### Screening crystals that contain bismuth for a target band gap

Which crystal should we pick? The candidates are 13 crystals that contain bismuth. The goal is a band gap of 2.60 eV, within 0.10 eV. We compute the band gap of each candidate separately, with RPBE in VASP 6.6.1. A note on structures. These were relaxed with PBEsol before the calculations here.

The mean atomic mass needs no new calculation. Here are the known values for all candidates.

```
candidate,mean atomic mass (u)
K2BiSbTe4 (C2/m),114.92
Bi2SeO2 (I4/mmm),105.79
AlBiO3 (R3c),56.79
LiPtRhBi (F-43m),128.48
Bi2SO2 (I4/mmm),96.40
NaPtRhBi (F-43m),132.49
FeRuBi2O6 (R3),67.09
LaAl2BiO6 (I-42m),49.78
GaBi (zinc blende),139.35
Na2BiSbTe4 (C2/m),110.89
CdPtRhBi (F-43m),154.84
BaNaBi (P-62m),123.10
Bi2TeO2 (I4/mmm),115.51
```

Here a rule from crystals that contain bismuth helps. As the mean atomic mass goes up, the band gap mostly goes down in these crystals. We choose accordingly. Candidate one is FeRuBi2O6, with a result of 0.00 eV. Since the value is too low, a crystal with a lower mean atomic mass is chosen next. This is LaAl2BiO6, with 49.78 u, and it gives 2.63 eV. That is our crystal. In total we made two runs.